Finding a target basal-plane phonon-limited resistivity at 300 K among crystals of two elements

Among 13 crystals of two elements, I looked for one with a basal-plane phonon-limited resistivity at 300 K of 112 μΩ cm to within 4 μΩ cm, running r2SCAN in the unnamed code on one candidate after the other.

Earlier calculations already provide the Drude plasma energy of all candidates:

```
candidate  structure  Drude plasma energy (eV)
NiW           P4/mmm                       6.4
AgPt3         I4/mmm                       5.2
ZnCu       NiAs type                       9.2
ZnNi          P4/mmm                       6.5
Nb2Si      CdI2 type                       5.1
Nb2P3          P-6m2                       3.0
CoRu2          P-62m                       4.6
TiCu          P4/nmm                       4.3
Cu4Mo           I4/m                       3.1
In3Rh2         P-3m1                       5.6
TaMo3         P4/mmm                       7.5
AgPd3         I4/mmm                       4.9
Sc2N        I4_1/amd                       2.5
```

In earlier results for crystals of two elements, the Drude plasma energy and the basal-plane phonon-limited resistivity at 300 K mostly move in opposite directions. A higher Drude plasma energy therefore points to a lower basal-plane phonon-limited resistivity at 300 K, and that guides the choice. The search begins with ZnNi, which gives 5 μΩ cm. To bring the value up, the next candidate has a lower Drude plasma energy: Sc2N (2.5 eV). The result is 111 μΩ cm. With this result inside the tolerance, the search is complete after two runs.